Selecting among crystals of space group Pmm2 that contain tungsten by lattice parameter a

Which of 12 crystals of space group Pmm2 that contain tungsten has a lattice parameter a of 2.685 Å, within 0.040 Å? To answer this, the candidates are calculated one at a time with PBEsol in CP2K. The mean atomic mass is already known for all candidates. It is given in the table below.

| candidate | mean atomic mass (u) |
|---|---|
| CuPtW2 | 156.58 |
| TiWO5 | 44.53 |
| TiWSiGe | 83.11 |
| ZrTiW2Si4 | 77.39 |
| VWC2 | 64.70 |
| VWN2 | 65.70 |
| NbWC2 | 75.19 |
| TaWC2 | 97.20 |
| CoPtW2 | 155.42 |
| HfWO5 | 63.19 |
| ZrW3Si4 | 94.39 |
| Ta2WMoP4 | 95.70 |

Among crystals of space group Pmm2 that contain tungsten, the mean atomic mass and the lattice parameter a mostly move in opposite directions. So a higher mean atomic mass points to a smaller lattice parameter a. This guides the next choice.

1. The first candidate is ZrTiW2Si4. Its lattice parameter a comes out as 2.993 Å.
2. Since this is too high, TaWC2 is chosen next. Its mean atomic mass, 97.20 u, is higher. It gives 2.843 Å.
3. This lies above the target. A crystal with a higher mean atomic mass is tried next: CoPtW2, at 155.42 u. The result is 2.694 Å.

The value is close enough to 2.685 Å. This crystal is therefore the answer.